# Search over biaxial strain in the (001) plane for the wanted strain normal to the plane of MgH2 (Pbcn)

The question for MgH2 (Pbcn) is at which biaxial strain in the (001) plane its strain normal to the plane reaches 1.0 %, within 0.1 %. We are answering it with vdW-DF-cx calculations in SIESTA 5.4.2. Only -2, -1, +1 and +2 % are open to us as settings for the runs.

The first run, at +1 %, gives -0.5 %. So far the result is too low. Since a crystal that is stretched in a plane usually gets thinner across it, we moved to -1 % next, and that gave 0.5 %.

Following a straight line through the last two runs, the target should be near -2.0 %. At -2 %, the nearest setting available, we get 1.0 %. We are now within the tolerance of the target, so no further runs are needed. In total the search took three runs.